We search 9 films with (111) faces for one with a surface energy of 2.793 J/m² (to within 0.080 J/m²), calculating candidates one by one with PBEsol in Quantum ESPRESSO 7.5. From earlier calculations, the candidates have the following values of mean nearest-neighbour distance.

```
candidate   crystal structure    film  mean nearest-neighbour distance (Å)
Ir(111)                   fcc  19.9 Å                               2.6892
W(111)                    bcc  14.6 Å                               2.6308
Fe(111)                   bcc  14.6 Å                               2.3702
Cu3Ag(111)         Cu3Au type   4.3 Å                               2.5247
FeNi3(111)         Cu3Au type   8.1 Å                               2.4181
LaPd3(111)         Cu3Au type   7.2 Å                               2.8651
ScIr3(111)         Cu3Au type   9.0 Å                               2.7102
La3Mg(111)         Cu3Au type  14.5 Å                               3.4617
Au3Pd(111)         Cu3Au type   7.0 Å                               2.8268
```

Earlier results for films with (111) faces show that those with a larger mean nearest-neighbour distance mostly have a lower surface energy, which guides our choice among them. Starting with W(111), we obtain a surface energy of 3.843 J/m². To bring the value down, the search moves to a larger mean nearest-neighbour distance and takes LaPd3(111) (2.8651 Å), which gives 1.361 J/m². The last two results point, on a straight line, to a mean nearest-neighbour distance of about 2.7299 Å. The nearest remaining crystal is ScIr3(111), with 2.7102 Å, giving 2.340 J/m². By a linear estimate the target lies at a mean nearest-neighbour distance of about 2.6385 Å. Ir(111) (2.6892 Å) is the nearest candidate left and gives 2.787 J/m². With this result the crystal meets the target of 2.793 J/m², and we stop after four runs.